Aim: find the pressure at which W2Te2SeS (P3m1) has a density of 9.54 g/cm³, within 0.02 g/cm³. Method: rev-vdW-DF2, run in Quantum ESPRESSO. Runs are possible only at 0, 0.5, 1 and 2 GPa.

First run at 0 GPa: the result is 9.17 g/cm³. The value so far is too low. Since pressure raises the density, the next setting is 0.5 GPa, on the side this points to. It gives 9.28 g/cm³. Drawing a straight line through the last two results puts the target near 1.68 GPa. At 2 GPa, the nearest available, the value is 9.54 g/cm³. This lies close enough to the target of 9.54 g/cm³, and the search stops after three runs.